**Finding a target density of states near the Fermi level among crystals of space group R3m that contain sulfur**

Among 9 crystals of space group R3m that contain sulfur, one is sought with a density of states near the Fermi level of 0.360 states/eV per atom, within 0.009 states/eV per atom. Since each density of states near the Fermi level must be calculated with LAK in VASP 6.6.1, the candidates are taken one by one. All structures were first relaxed with PBE+D3(BJ), and the calculations were then performed on them. For all candidates, the mean atomic mass is known in advance:

| candidate | mean atomic mass (u) |
|---|---|
| NbMoS4 | 52.8 |
| ReSeS | 99.1 |
| ReWS4 | 83.0 |
| NbReSe2S2 | 83.5 |
| TaReSe2S2 | 98.2 |
| ReMoS4 | 68.4 |
| ReMoSe2S2 | 84.0 |
| ReWSe2S2 | 98.7 |
| TaMoS4 | 67.5 |

Earlier results for crystals of space group R3m that contain sulfur show that those with a higher mean atomic mass mostly have a higher density of states near the Fermi level. This guides the choice of the next candidate.

The calculation for ReWS4, the first candidate, yields 0.627 states/eV per atom. The value is above the target, which points to a lower mean atomic mass. Accordingly, TaMoS4 (mean atomic mass 67.5 u) is calculated and gives 0.358 states/eV per atom. With this value the target of 0.360 states/eV per atom is met within the tolerance, and this crystal is taken as the one sought.